Calculations with PBEsol (VASP) are used to find the pressure that brings the Young's modulus of Au2Bi (cubic Laves) to 102 GPa, within 1 GPa. Calculations are available only at the following settings: 0, 2, 4 and 6 GPa.

The search starts at 0 GPa, giving 80 GPa. With the first result, obtained at the end of the range, lying below the target, the remaining candidates all lie on one side. 2 GPa follows and yields 87 GPa. Taking the last two results as linear gives about 6.3 GPa for the target. The nearest available setting is 6 GPa, with 102 GPa. With this result inside the tolerance, the search concludes after three runs.